The band gap of K2SeBr6 (Fm-3m) is to be brought to 1.32 eV, within 0.01 eV, by choosing the pressure. Calculations use PBE+D3 in VASP. Only the settings 0, 1, 2 and 3 GPa are available for calculation.

Run 1 is at 0 GPa and gives 1.55 eV. A value that is too high at the end of the range leaves only one direction open. This was the case for the first run. The next run used 1 GPa. The calculation gave 1.46 eV. From a straight line through the last two results, the target lies at about 2.6 GPa. The next run is at 3 GPa and gives 1.32 eV. This result matches the target of 1.32 eV within the tolerance. The search ends here, after three runs.